# Search among crystals that contain zinc for a given mean nearest-neighbour distance

This search looked for a crystal among 13 crystals that contain zinc whose mean nearest-neighbour distance came to 1.815 Å within 0.030 Å, calculating each candidate in turn with PBEsol in Quantum ESPRESSO 7.5. For all candidates, the mean atomic mass had been known in advance:

```
candidate	structure	mean atomic mass (u)
Zn2CdHg3O6	P3m1	78.4
Ca2Zn2S3O	Pmm2	40.4
ZnAl2SiN4	Pm	25.4
ZnNiRu2	P4/mmm	81.6
ZnRh2O4	spinel	47.9
Zn3Cd2Te4Se	R3m	101.0
Mg3ZnS4	Cmmm	33.3
Zn2HgS3	I-4m2	71.3
MgZnCd2O4	Amm2	47.3
ZnO	zinc blende	40.7
ZnGeN2	Pna2_1	41.5
MnZnTe2	P-3m1	93.9
MgZnS2	P3m1	38.5
```

Among crystals that contain zinc, a higher mean atomic mass had mostly gone with a larger mean nearest-neighbour distance in earlier results, and the candidates were chosen accordingly.

The search started with Ca2Zn2S3O, for which the result was 2.404 Å.

The value lay above the target. Mg3ZnS4, with a lower mean atomic mass of 33.3 u, was calculated next and gave 2.555 Å.

With Mg3ZnS4, the result went the wrong way despite the rule of thumb, which showed that the mean atomic mass alone did not settle the matter. The search was continued. Since the value was above the target, the search moved to a lower mean atomic mass with ZnAl2SiN4, at 25.4 u, which gave 1.813 Å.

This was the crystal that had been looked for, and the search ended.